Among 9 crystals of space group I-4, we searched for one with a band gap of 1.549 eV, within 0.100 eV, calculating one candidate at a time with GPAW at the PBE level. Prior to these calculations, all structures were relaxed with LDA. Each candidate's mean atomic mass, known in advance, is listed below.

```
candidate    mean atomic mass (u)
HfGe5N8                        47
YInAg2Te4                     116
VGaAg2Te4                     106
NaAg2PS4                       50
Al2CdS4                        42
AgAuHgSiSe4                   106
AgAuHgSiTe4                   130
SiGe5N8                        36
AgAuHgSiS4                     83
```

In earlier results for crystals of space group I-4, crystals with a higher mean atomic mass mostly had a smaller band gap, which guides the selection here.

We began with HfGe5N8, whose band gap comes out as 1.704 eV. As the result is too high, NaAg2PS4 was taken next because of its higher mean atomic mass, 50 u, and it gives 1.534 eV. This matches the target of 1.549 eV within the tolerance, so this crystal is the one in question.